# Finding the biaxial strain in the (0001) plane that gives Al5As4P (R3m) a chosen strain normal to the plane

Our question concerns Al5As4P (R3m): which biaxial strain in the (0001) plane yields a strain normal to the plane of 0.238 % within 0.050 %? We proceed by running vdW-DF-cx calculations in SIESTA 5.4.2. Calculations are available only at -1, -0.5, +0.5 and +1 %, so the answer has to be one of these settings.

We begin at +1 % and obtain -0.521 %. The value so far is too low. Since a crystal that is stretched in a plane usually gets thinner across it, the next setting to try is +0.5 %, which gives -0.262 %. From a straight line through the two latest points, the target should lie at roughly -0.47 %. A run at -0.5 %, the nearest setting to this, yields 0.264 %. Since this is within the tolerance of the target value, the search is complete after three runs.

The runs described above are listed below in the order in which they were carried out.

| strain (%) | normal strain (%) |
|---|---|
| 1 | -0.521 |
| 0.5 | -0.262 |
| -0.5 | 0.264 |